Calculations with rev-vdW-DF2 in CP2K 2026.2 were used to find the pressure at which the lattice parameter a of SrTiO3 (cubic perovskite) came to 3.8600 Å, to within 0.0060 Å. Runs were available for 0, 5, 10 and 20 GPa, and only for these.

Starting at 0 GPa, the calculation returned 3.9272 Å. 5 GPa was run next and gave 3.8927 Å. It lay on the side indicated by physics, since pressure usually shortens the lattice parameters and the value so far had been too high.

From the last two runs, a linear estimate placed the target near 9.7 GPa. Since 10 GPa was the closest available setting, it was used, giving 3.8619 Å. This was within the tolerance, and the search ended after three runs.